The question here is at which strain along [001] under uniaxial stress the volume per atom of Si2Ge3C (Imm2) reaches 17.33 Å³, within 0.02 Å³. I answered it with LDA calculations in the unnamed code. The set of possible settings is -1.5, 0, +1.5 and +3 %, and no others can be run.

I started at +1.5 %. This gives 17.22 Å³.

So far the result is too low. Since stretching a crystal usually gives it more volume, the next setting should be +3 %. The run with +3 % gives 17.32 Å³. The result matches 17.33 Å³ within the tolerance. So the search stops after two runs.